**Finding the thickness of a hydrogen-capped film with (110) faces that gives SiSn (zinc blende) the wanted band gap**

The task is to find out at which thickness of a hydrogen-capped film with (110) faces the band gap of SiSn (zinc blende) equals 1.41 eV, within 0.03 eV, using calculations with PBEsol in VASP 6.6.1. One practical point before we go on: calculations can be done only at 6.4, 8.5, 10.6 and 12.7 Å.

The calculation at 12.7 Å comes first and gives 0.89 eV.
Here is what we know so far: the first run used the end of the range, and its value is too low. The remaining settings all lie on one side of it. Trying 10.6 Å next, we get 0.98 eV.
Good direction, but not enough. We try 8.5 Å, further on, which gives 1.15 eV.
We moved in the right direction, but not far enough yet. The next run is at 6.4 Å, and it gives 1.40 eV.
Good, that lies within the tolerance of the target value. The search ends here.